For MgZnO2 (R3m), the question is what biaxial strain in the (0001) plane gives a density of 4.19 g/cm³, within 0.01 g/cm³. Runs at different settings were calculated in UPET with PET-MAD-S 1.6. No settings other than 0, +0.8, +1.6 and +2.4 % can be used in the calculations.

Starting at +2.4 %, the calculated value is 4.14 g/cm³. The current result is too low. From physics it is known that stretching a crystal usually lowers its density. Following this, the next run used +1.6 % and gave 4.19 g/cm³. The result is within the tolerance, so the search is complete after two runs.